## Dependence of the band gap of BaTiO3 (R3m) on pressure

Target: a band gap of 2.05 eV ± 0.01 eV for BaTiO3 (R3m). Setting varied: pressure. Method: PBEsol in FLEUR MaX-R8.1. Runs are available only at 0, 2.5, 5 and 7.5 GPa.

The search starts at 0 GPa, where the value is 2.25 eV.

With the first run at an end of the range and its result too high, the remaining candidates lie on one side. 2.5 GPa is run next and gives 2.14 eV.

From the last two runs, a straight line places the target at roughly 4.5 GPa, so the nearest available setting, 5 GPa, is run next and gives 2.04 eV.

The search is complete after three runs, since this value is within the tolerance.